Finding the biaxial strain in the (001) plane that gives Hf2Ti2VN5 (C2/m) a target volume per atom

The aim is to find the biaxial strain in the (001) plane that brings the volume per atom of Hf2Ti2VN5 (C2/m) to 9.948 Å³, within 0.020 Å³. Each run is a PBEsol calculation in VASP 6.6.1. For reference, the available settings are -1, 0, +1 and +2 %, and no others.

The search starts at 0 %, with a result of 10.078 Å³.

The value so far is too high. Since stretching a crystal usually gives it more volume, the next run moves to −1 %, which gives 9.946 Å³. With this, the target of 9.948 Å³ is reached within the tolerance, and no further runs are needed.